Finding a desired net spin moment per atom among films with (100) faces

We look among 9 films with (100) faces for one with a net spin moment per atom of 1.2 μB, within 0.1 μB. The net spin moment per atom is calculated for one candidate at a time, with optB88-vdW in SIESTA. Structural relaxation was done separately, with PBEsol. Known values of density of states near the Fermi level from earlier calculations:

```
candidate       crystal structure                   film  DOS within 0.2 eV of the Fermi level (states/eV per atom)
CoPd(100)                    Pmmn                  5.3 Å                                                        1.0
Ti2V2CN(100)                 C2/m                  6.8 Å                                                        0.9
CoPdGe(100)                P4/nmm                  3.6 Å                                                        1.0
Co4NiPt2(100)                C2/m                 12.7 Å                                                        1.2
ZrFe2Si2(100)              I4/mmm                  3.8 Å                                                        0.9
LaYFe2Si2(100)                  –  8 Å, Y at the surface                                                        0.8
CoNiCu(100)                  Imm2                  3.7 Å                                                        1.3
TiCrO4(100)                  Cmmm                  6.4 Å                                                        0.4
CoRuSi2(100)                 P2_1                  4.6 Å                                                        0.9
```

The choice follows a trend from earlier results for films with (100) faces: where the density of states near the Fermi level is higher, the net spin moment per atom is mostly larger. A first calculation, for TiCrO4(100), gives 0.3 μB. Since the value is too low, we try Ti2V2CN(100). Its density of states near the Fermi level of 0.9 states/eV per atom is higher. The result is 0.1 μB. For Ti2V2CN(100), the value went the wrong way. The density of states near the Fermi level alone does not decide the result. We continue. Since the value is too low, we try Co4NiPt2(100). Its density of states near the Fermi level of 1.2 states/eV per atom is higher. The result is 1.2 μB. It meets the target within the tolerance. The search ends after three runs.